The pressure is sought at which the transverse speed of sound of PtS (P4_2/mmc) reaches 1.62 km/s, within 0.01 km/s. This is answered by calculations with PBEsol in VASP. No settings other than 0, 2.5, 5, 7.5 and 10 GPa can be used for the runs.

The starting point is 0 GPa. There, 1.81 km/s is found. Too high a value was returned by the first run. That run had been made at an extreme setting. For this reason the remaining candidates all lie on one side, and 2.5 GPa is taken next. The result is 1.75 km/s. The target is placed at about 7.9 GPa by a straight line through the last two runs. The run at 7.5 GPa, the nearest setting, gives 1.61 km/s. This is within the tolerance, and the search ends.